## ZnCdTe2 (P-4m2): strain along [001] under uniaxial stress required for a target transverse strain

The aim is the strain along [001] under uniaxial stress that brings the transverse strain of ZnCdTe2 (P-4m2) to 0.614 %, within 0.060 %. Calculations with PBE in VASP 6.6.1 answer this. The accessible settings are limited to -1.6, -0.8, +0.8 and +1.6 %.

The first run, at +0.8 %, gives −0.296 %. The current value is too low, and a crystal that is stretched in one direction usually shrinks across it. Accordingly, −0.8 % is tried next and yields 0.301 %. A straight line through the last two runs reaches the target at about −1.64 %. The nearest available setting, −1.6 %, gives 0.609 %. This is within tolerance of the target, and the search ends.